Finding the biaxial strain in the (001) plane that gives La2Ni5Cu5 (Amm2) a target volume per atom

At which biaxial strain in the (001) plane does La2Ni5Cu5 (Amm2) attain a volume per atom of 14.83 Å³, within 0.03 Å³? PBE calculations in VASP address this. The accessible settings are limited to -4.5, -3, -1.5 and 0 %.

The first run, at 0 %, gives 15.06 Å³. The value so far is too high. Since stretching a crystal usually gives it more volume, the next run uses -3 % and gives 14.62 Å³.

The linear estimate from the last two runs is about -1.6 %. At -1.5 %, nearest to it, the result is 14.83 Å³. This meets the target: at -1.5 %, the value is 14.83 Å³, after three runs.